The task is to find, among 13 crystals that contain iridium, a crystal whose maximum zone-centre phonon frequency without LO shift is 228.4 cm⁻¹ to within 10.0 cm⁻¹. I run PBEsol calculations in VASP for one candidate after another.

The following table lists the mean nearest-neighbour distance for every candidate, as known from earlier calculations.

```
candidate	structure	mean nearest-neighbour distance (Å)
IrRu	WC type	2.6628
V3Ir	Pm-3n	2.4349
CoIrSi2	P4/mmm	2.4385
AuIrTe2	R-3m	2.5909
TiAlIrRu	P4mm	2.5994
Al2CuIr	P6_3mc	2.4946
IrRu2	CdI2 type	2.6451
MgAlIr2	Heusler	2.6200
FeIr3	Cu3Au type	2.6690
Ir2P	antifluorite	2.3990
IrRuO4	Cmmm	1.9464
Ir3W	Cu3Au type	2.7288
Ir3Ru3W2	P-6m2	2.6873
```

Earlier results for crystals that contain iridium show that those with a larger mean nearest-neighbour distance mostly have a lower maximum zone-centre phonon frequency without LO shift. I use this to guide my choice.

I begin the search with Ir2P and obtain a maximum zone-centre phonon frequency without LO shift of 336.3 cm⁻¹. Too high, so the next candidate should have a larger mean nearest-neighbour distance. I pick AuIrTe2, with 2.5909 Å, which gives 223.5 cm⁻¹. This is the crystal I was looking for, so the search ends here.